In this example, the question is at which biaxial strain in the (001) plane the density of states near the Fermi level of Si3GeC2 (I-4m2) reaches 0.208 states/eV per atom, within 0.004 states/eV per atom. To answer it, we run calculations with PBEsol in Quantum ESPRESSO 7.5. You cannot pick any value you like here. Runs are possible at -4.5, -3, -1.5 and 0 %, and at no other settings.

Our first try is at 0 %, and it gives 0.197 states/eV per atom.

Because we started at an extreme setting and the result was too low, there is only one direction left to go. Next comes -3 %, which gives 0.232 states/eV per atom.

From the last two runs, a linear estimate puts the target at roughly -0.9 %. We take -1.5 %, the nearest available setting, and obtain 0.209 states/eV per atom.

Here the result matches the target of 0.208 states/eV per atom within the tolerance, and the search ends.